Tuning the electronic permittivity of Mg3ZnO4 (Cmmm) through the biaxial strain in the (001) plane

To find the biaxial strain in the (001) plane at which Mg3ZnO4 (Cmmm) attains an electronic permittivity of 3.580, within 0.006, we performed a series of PBEsol calculations with VASP. Since runs are possible only at -1.2, 0, +1.2 and +2.4 %, the answer is restricted to these values.

An initial calculation at 0 % yields 3.592. This value is too high, and since a single run does not show in which direction to proceed, a second calculation was performed at +2.4 %, giving 3.665. The value moved away from the target with the last step, so a run on the opposite side, at -1.2 %, was carried out and gives 3.562. Between the neighbouring settings -1.2 % and 0 % the result passes the target of 3.580, yet neither setting gives a value within the tolerance, so the search concluded without a match. The nearer result belongs to 0 % (3.592), and interpolating linearly suggests the target would be met at about -0.5 %.